Volume per atom of MgHg4S5 (I-4) as a function of strain along [110] under uniaxial stress

At which strain along [110] under uniaxial stress does the volume per atom of MgHg4S5 (I-4) reach 24.69 Å³, within 0.01 Å³? Calculations with PBEsol in VASP 6.6.1 answer this. The available settings are -3, -1.5, 0, +1.5 and +3 %, and no others.

The calculation at 0 % comes first. It gives 24.86 Å³.

At this point the value is too high. The next setting follows from a known fact: stretching a crystal usually gives it more volume. So we take −3 %. This gives 24.70 Å³. This is within the tolerance of the target value. We stop here after two runs.